# Matching a required density within a set of crystals that contain scandium

The objective was a density of 3.31 g/cm³, within 0.10 g/cm³, from one of 11 crystals that contain scandium. Candidates were calculated one after another in Quantum ESPRESSO 7.5 with WC.

The mean atomic mass of each candidate was already known and is listed below.

\begin{tabular}{lrr}
\hline
candidate & structure & mean atomic mass (u) \\
\hline
Sc3AlO & Pm-3m & 36 \\
LiSc & P4/mmm & 26 \\
Sc3SnC & Pm-3m & 53 \\
La3ScO & Pm-3m & 96 \\
ScBN2 & P3m1 & 21 \\
La2ScAlO6 & R-3 & 45 \\
LuScF6 & P-3m1 & 42 \\
ScAl2B3N6 & P31m & 18 \\
ScCo3B2 & P6/mmm & 41 \\
Sc3GaO & Pm-3m & 44 \\
Sc2Ge2B & I4/mmm & 49 \\
\hline
\end{tabular}

The choice was guided by earlier results for crystals that contain scandium, among which a higher mean atomic mass mostly went with a higher density.

Run one was done for La2ScAlO6 and gave 6.20 g/cm³. With the result too high, the search moved to a lower mean atomic mass: ScAl2B3N6 (18 u), which gave 3.38 g/cm³. This crystal matched the requirement, and the search ended after two runs.